The aim is to find the biaxial strain in the (001) plane at which the density of Si5GeN8 (Pm) reaches 3.45 g/cm³, within 0.01 g/cm³. This is determined by calculations with PET-OMat-S in UPET. Results may be obtained at -1.6, -0.8, 0, +0.8 and +1.6 %, but not at intermediate or other settings.

The search begins at 0 %, where the result is 3.52 g/cm³.

At this stage the result was too high. It is known that stretching a crystal usually lowers its density. Accordingly, the search moved to +1.6 %, where the calculated value was 3.45 g/cm³.

This satisfies the tolerance. In total the search comprised two runs.